## Search of crystals that contain silicon for a given shear modulus

The 11 crystals that contain silicon are searched for a shear modulus of 41 GPa, within 1 GPa, by calculating one candidate at a time with rVV10 in the unnamed plane-wave code. Earlier calculations give the following values of volume per atom for the candidates:

| candidate | volume per atom (Å³) |
|---|---|
| Pd2SiGeS6 (Cm) | 21.63 |
| BaAlSiH (P3m1) | 21.40 |
| Al2Si2TeS (P2/m) | 24.92 |
| ScSiSe3 (R-3) | 24.84 |
| Si4Se7S (P3m1) | 21.90 |
| ZnSiSe3 (R-3) | 22.46 |
| Cr2SiGeS6 (R3) | 19.59 |
| SiBiTe3 (R-3) | 34.32 |
| Si3GeS8 (I-42m) | 21.63 |
| In2SiS3 (P-1) | 26.18 |
| SrAlSiH (P3m1) | 19.32 |

In earlier results for crystals that contain silicon, the shear modulus is mostly lower where the volume per atom is larger. Candidates are chosen accordingly. The search starts with SiBiTe3, whose shear modulus comes out as 14 GPa. This is too low, so a crystal with a smaller volume per atom comes next: Si4Se7S, with 21.90 Å³. It gives 24 GPa. The result is too low, so Cr2SiGeS6 follows, with a smaller volume per atom of 19.59 Å³. It yields 23 GPa. The result for Cr2SiGeS6 goes the wrong way, showing that volume per atom is not all that counts. The search continues. Since the value is too low, the search moves to a smaller volume per atom: SrAlSiH (19.32 Å³), giving 40 GPa. This crystal meets the target 41 GPa within the tolerance and ends the search after four runs.